With MACE-MPA-0 in MACE, the substitution energy of 15 tin-doped crystals that contain arsenic is calculated in turn to find one within 0.060 eV of 0.404 eV.

Earlier calculations give the change in volume per atom of each candidate:

| candidate | crystal structure | defect | change in volume (%) |
|---|---|---|---|
| Al3Ga4As7 | R3m | Sn-doped, cell of 42 atoms | 0.7 |
| AlInAs2 | P-4m2 | Sn-doped, cell of 32 atoms | 1.6 |
| AlIn2SbAs2 | P3m1 | Sn-doped, −1.6% biaxial strain in the (0001) plane, cell of 24 atoms | 0.2 |
| Ga3AlAs4 | P3m1 | Sn-doped, cell of 32 atoms | 0.9 |
| GaIn3As2P2 | P-4m2 | Sn-doped, cell of 32 atoms | 1.4 |
| AlGaIn4As2P4 | C222 | Sn-doped, cell of 24 atoms | 1.6 |
| Ga4AsP3 | R3m | Sn-doped, cell of 32 atoms | 2.3 |
| LiFeAs | P4/nmm | Sn-doped, cell of 24 atoms | 2.8 |
| Ga2In3As2P3 | R3m | Sn-doped, cell of 30 atoms | 0.0 |
| Ga3AsP2 | P3m1 | Sn-doped, cell of 24 atoms | 2.0 |
| B6AsP2N3 | Cm | Sn-doped, cell of 24 atoms | 3.6 |
| Al5As2P3 | R3m | Sn-doped, cell of 30 atoms | 1.7 |
| NbMoAs2 | P-3m1 | Sn-doped, cell of 32 atoms | 1.2 |
| Al6SbAs5 | P3m1 | Sn-doped, cell of 48 atoms | 1.2 |
| In7Sb2As5 | C2/m | Sn-doped, cell of 28 atoms | 0.2 |

Earlier results for tin-doped crystals that contain arsenic show that those with a larger change in volume per atom mostly have a higher substitution energy. This guides the choice.

1. For Sn-doped Al5As2P3, the first candidate, the substitution energy is 1.940 eV.
2. This is above the target. A candidate with a smaller change in volume per atom should help, and Sn-doped AlIn2SbAs2 has one, at 0.2 %. Its result is 0.371 eV.

This is the crystal that was looked for, and the search ends.